Search for a given electron affinity in films that contain carbon

One candidate at a time, PBEsol runs in Quantum ESPRESSO 7.5 look for a crystal among 12 films that contain carbon with an electron affinity of 3.49 eV, within 0.06 eV. The table lists the band gap of each candidate, as known from earlier calculations.

```
candidate       crystal structure                    film  band gap (eV)
HfSiC2(11-20)              P6_3mc                   5.0 Å          0.234
CaC2(110)                  I4/mmm                  13.5 Å          1.142
VTl2CS(11-20)               P-6m2                   3.5 Å          0.309
ScAlTeC(11-20)                R3m                  15.2 Å          0.466
Sr2CN2Cl2(100)               C2/m                   4.8 Å          3.585
Y2SeC(11-20)                    –  7 Å, Se at the surface          0.732
BaP2C(10-10)                 R-3m                   6.0 Å          0.174
TiC(110)              zinc blende                   6.7 Å          0.349
Sc3C2F(11-20)               P-3m1                   5.0 Å          0.244
KLaC2O6(100)               Pmn2_1                   7.7 Å          3.425
Al2CO(11-20)                P-6m2                   5.2 Å          1.789
Sc2CO(11-20)                P-6m2                   5.7 Å          0.310
```

Earlier results for films that contain carbon show that a larger band gap mostly goes with a smaller electron affinity, which guides the choice. Y2SeC(11-20) comes first. Its electron affinity is 2.63 eV. To go up, the next choice is BaP2C(10-10), whose band gap of 0.174 eV is smaller. It gives 3.51 eV. With this result the search has found its crystal, after two runs.